Effective electron mass across crystals of space group P-3m1: finding a crystal with a set value

Using GPAW and GLLB-SC, the effective electron mass of 10 crystals of space group P-3m1 is calculated candidate by candidate until one reaches 0.150 mₑ within 0.020 mₑ. These values were computed on structures relaxed beforehand with rev-vdW-DF2.

The minimum direct gap of each candidate is known from earlier calculations and is listed in the table below.

```
candidate    minimum direct gap (eV)
CdGe2I6                        3.121
MoTeSe                         1.442
Sc2Ge2Se5                      1.316
Sc2Ge2Te5                      1.204
CdBi4Te7                       0.711
GeBi2Sb2Se7                    0.431
Sc2Ge2S5                       1.555
Ge2As2Te5                      0.630
WMoTe4                         1.203
ZrPtS4                         1.707
```

Earlier results for crystals of space group P-3m1 show that those with a larger minimum direct gap mostly have a larger effective electron mass. This guides the choice of the next candidate.

For Sc2Ge2Se5, the first candidate, the result is 0.276 mₑ. To bring the value down, CdBi4Te7 is calculated (minimum direct gap 0.711 eV, smaller): 0.158 mₑ. Here we have found the crystal in question, and no further run is needed.